Calculations with PBE+D4 in CP2K 2026.2 are used to find which of 11 crystals that contain tellurium has a minimum direct gap of 3.6 eV to within 0.1 eV, treating one candidate at a time. The crystal structures had been relaxed with PBEsol beforehand.

For all candidates, the mean atomic mass is available beforehand, as listed below.

| candidate | mean atomic mass (u) |
|---|---|
| ZnGa2Te4 (I-4) | 102 |
| Zn5Te3S2 (R3m) | 77 |
| ZnCdTe2 (R3m) | 108 |
| Zn2HgTe3 (P3m1) | 119 |
| CdHg2Te3 (C2) | 149 |
| Rb2TeO3 (C2/m) | 58 |
| MgZn2Te2Se (Imm2) | 82 |
| AlCuTe2 (I-42d) | 86 |
| Mg2HgTe3 (P3m1) | 105 |
| Mg3Te2S (P3m1) | 60 |
| Cd6TeSe2S3 (Cm) | 88 |

Earlier results show a trend for crystals that contain tellurium: those with a higher mean atomic mass mostly have a smaller minimum direct gap. Candidates are chosen with this in mind.

The first candidate is Cd6TeSe2S3, with a calculated minimum direct gap of 0.5 eV.

As the value is too low, a candidate with a lower mean atomic mass is selected, namely Mg3Te2S, with 60 u. Its result is 1.5 eV.

The result lies below the target. Moving to a lower mean atomic mass, the next candidate is Rb2TeO3 (58 u), which gives 3.6 eV.

The crystal thus meets the target of 3.6 eV, and the search concludes.